## Maximum atomic spin moment of MnCrSe2 (P-3m1) as a function of pressure

At which pressure does the maximum atomic spin moment of MnCrSe2 (P-3m1) reach 3.85 μB, within 0.02 μB? Calculations with PBE in VASP answer this. The choice of setting is limited to 0, 2.5, 5 and 10 GPa.

The first run is at 2.5 GPa. It gives 3.80 μB. This is too low. One run does not show which way to go. So a second run is made at 5 GPa. It gives 3.75 μB. Draw a straight line through the last two results. It meets the target near 0.0 GPa. So the next run is at 0 GPa, which gives 3.88 μB. No available setting hits 3.85 μB. It lies between the results for 0 GPa and 2.5 GPa, and both are outside the tolerance. The best is 0 GPa, with 3.88 μB. A straight line between the two results gives about 0.9 GPa.

Here are all the runs, in the order in which they were made.

```
pressure (GPa)  max. spin moment of an atom (μB)
2.5                                         3.80
5                                           3.75
0                                           3.88
```